Calculations with HSEsol in VASP 6.6.1 are used to search 8 crystals that contain platinum for one whose minimum direct gap comes to 4.08 eV, allowing a deviation of 0.09 eV, with one candidate calculated at a time. Before these calculations were carried out, the crystal structures had been relaxed with a different method, PBE. For all candidates the mean atomic mass is known in advance, as the following table shows.

| candidate | structure | mean atomic mass (u) |
|---|---|---|
| TiPtSi | half-Heusler | 90.3 |
| CaPtF6 | R-3 | 43.6 |
| HfPtGe | half-Heusler | 148.7 |
| ScPtSb | half-Heusler | 120.6 |
| ZrPtGe | half-Heusler | 119.6 |
| ZnPtF6 | R-3 | 46.8 |
| CdPtF6 | R-3 | 52.7 |
| TiPtGe | half-Heusler | 105.2 |

Previous results for crystals that contain platinum suggest an opposing trend: where the mean atomic mass is higher, the minimum direct gap is mostly smaller, and the search draws on this. The first candidate is TiPtSi, and its minimum direct gap is calculated to be 2.62 eV. Since this is too low, a crystal with a lower mean atomic mass is taken next: CaPtF6, with a mean atomic mass of 43.6 u, which gives 4.70 eV. From a straight line through the last two results, the target should correspond to a mean atomic mass of roughly 57.5 u, and the nearest remaining candidate, CdPtF6 with 52.7 u, gives 4.13 eV. The search therefore ends with this crystal, which matches the target of 4.08 eV after three runs.